We look for a band gap of 5.825 eV, within 0.300 eV, among 12 crystals of two elements. The candidates are calculated one after the other with r2SCAN+D4, run in VASP. The atomic positions and cell shapes had already been relaxed with r2SCAN. The present calculations start from those structures.

We start from what is known. The following table lists the mean atomic mass of each candidate.

```
candidate,structure,mean atomic mass (u)
AgAu,P4/mmm,152.4
CdSe,wurtzite,95.7
BP,wurtzite,20.9
RbBr,rock salt,82.7
SiC,P3m1,20.0
SiO2,P3_221,20.0
CaF2,fluorite,26.0
Bi2Se,P-3m1,165.6
KCl,CsCl type,37.3
LaSi,Cmcm,83.5
In5Hg,P-6m2,129.1
Al3Ag2,P-3m1,59.3
```

Earlier results for crystals of two elements show that those with a higher mean atomic mass mostly have a smaller band gap. We use this to guide the choice.

We start the search with LaSi and obtain 0.000 eV.

The result falls short of the target. So we look for a lower mean atomic mass and take SiO2, with 20.0 u. Its result is 6.588 eV.

A straight line through the last two results puts the target at a mean atomic mass of about 27.4 u. Of the crystals left, CaF2 comes nearest, with 26.0 u. It gives 7.925 eV.

For CaF2 the value went the wrong way, although the rule of thumb said otherwise. The mean atomic mass alone does not decide the outcome, and we continue. We are above the target, so the next crystal should have a higher mean atomic mass. Al3Ag2 fits, with 59.3 u, and gives 0.000 eV.

Drawing a straight line through the last two results, we expect the target near a mean atomic mass of 34.8 u. The closest remaining candidate is KCl at 37.3 u, and it gives 5.818 eV.

That is close enough to 5.825 eV, and the search ends with this crystal.